For Si (diamond), the share of Si replaced by Ge is varied until the shear modulus comes within 0.70 GPa of 59.89 GPa. All runs use PBEsol in VASP 6.6.1. The settings that can be computed are 0, 37.5, 50, 87.5 and 100 %.

The first calculation is done at 100 %. It gives 48.41 GPa. The first run sat at the edge of the available settings. It came out too low. Settings on only one side are left to try. The run with 87.5 % gives 51.28 GPa. By a straight line through the last two results, the target lies at about 50 %. 50 % is the nearest setting that can be used. It gives 57.40 GPa. The next setting comes from a straight line through the last two runs, which gives about 35 %. The nearest available choice is 37.5 %. The run there gives 58.28 GPa. A linear estimate from the last two runs puts the target near 15 %. The run is made at 0 %, the closest available setting. The result is 61.63 GPa. The search ends without a match. The target of 59.89 GPa falls between the results for the neighbouring settings 0 % and 37.5 %. Neither result is within the tolerance. The best is 37.5 %, with 58.28 GPa. A straight line between them would reach the target at about 19 %.